This search looks for the thickness of a film with (11-20) faces at which Cs2PtI3Cl3 (R3m) reaches a minimum direct gap of 1.061 eV, within 0.020 eV. I ran the calculations with PBEsol in SIESTA 5.4.2. Before these calculations, I relaxed all structures with PBE. The available settings are limited to 4, 8, 12.1 and 16.1 Å, and I have no runs at any other value.

I began with a run at 8 Å, which gave 1.299 eV. With the value too high and only one run done, I chose 4 Å as a probe. It gave 1.472 eV. Since the value moved away from the target, I went to 16.1 Å on the opposite side and obtained 1.069 eV. The result lies within the tolerance of the target, so no further runs are needed.